### The pressure at which AlAs (zinc blende) reaches a target band gap

We look for the pressure at which the band gap of AlAs (zinc blende) reaches 1.686 eV within 0.005 eV, and answer this with SCAN calculations in VASP 6.6.1. Calculations are possible at 0, 1.5, 3, 4.5 and 6 GPa and at no intermediate or further settings.

We start at 0 GPa and obtain 1.743 eV.

A first result above the target at the outermost setting leaves only one direction open. The search therefore turns to 3 GPa and finds 1.689 eV. This lies within the tolerance of the target, so the search ends.